Target density of ZnS (zinc blende): scan over share of Zn replaced by Mg

This search looked for the share of Zn replaced by Mg at which ZnS (zinc blende) had a density of 2.549 g/cm³, within 0.100 g/cm³. All runs used PBEsol in VASP. Runs could be carried out only at 0, 25, 50, 75 and 100 %.

A first run was made at 100 %. It gave 2.077 g/cm³. The first result, obtained at the end of the available range, was too low. Only one direction was left to search, and 50 % was tried next. It gave 3.063 g/cm³. Drawing a straight line through the last two results gave about 76 % for the target. The run at 75 %, the nearest possible setting, gave 2.552 g/cm³. This was within the tolerance, and the search ended there.